**Locating a required effective electron mass among crystals of space group Pmc2_1**

Calculations with LDA in Quantum ESPRESSO are used to find which of 8 crystals of space group Pmc2_1 has an effective electron mass of 0.31 mₑ to within 0.01 mₑ, treating one candidate at a time.

The table below lists the band gap of each candidate, as obtained in earlier calculations.

```json
[
  {"candidate": "MgZnSe2", "band gap (eV)": 1.821},
  {"candidate": "CsGe3P3", "band gap (eV)": 0.644},
  {"candidate": "LiGe3P3", "band gap (eV)": 0.622},
  {"candidate": "NaGe3P3", "band gap (eV)": 0.902},
  {"candidate": "GaAlP2", "band gap (eV)": 1.265},
  {"candidate": "KGe3P3", "band gap (eV)": 0.929},
  {"candidate": "AlInP2", "band gap (eV)": 1.360},
  {"candidate": "ZrHfPb2S6", "band gap (eV)": 0.945}
]
```

The choice of the next candidate is guided by earlier results for crystals of space group Pmc2_1, in which a larger band gap is mostly accompanied by a smaller effective electron mass.

1. The first candidate is KGe3P3, with a calculated effective electron mass of 0.43 mₑ.
2. The result lies above the target. Moving to a larger band gap, the next candidate is GaAlP2 (1.265 eV), which gives 0.31 mₑ.

This crystal is therefore the one sought, and the search ends here.